## A search of crystals with the cubic perovskite structure for a given density of states near the Fermi level

Out of 8 crystals with the cubic perovskite structure we seek one whose density of states near the Fermi level is 0.40 states/eV per atom to within 0.01 states/eV per atom, computing the density of states near the Fermi level for one candidate at a time with LDA (VWN) in FLEUR MaX-R8.1. All calculations start from structures that were relaxed earlier with PBEsol.

Known values of the mean atomic mass for the candidates are as follows.

```
candidate	mean atomic mass (u)
MgAuF3	55.7
BaNbO3	55.6
LaTiO3	47.0
SrFeO3	38.3
AlInO3	38.0
MgHgF3	56.4
LaFeO3	48.6
YTiO3	37.0
```

The choice of candidates is guided by a trend seen in earlier results for crystals with the cubic perovskite structure: where the mean atomic mass is higher, the density of states near the Fermi level is mostly higher as well. Starting with AlInO3, the calculated density of states near the Fermi level is 0.28 states/eV per atom. The value is too low, so the search turns to a higher mean atomic mass: LaTiO3, at 47.0 u, gives 0.40 states/eV per atom. This crystal is the one that was looked for, so the search ends here.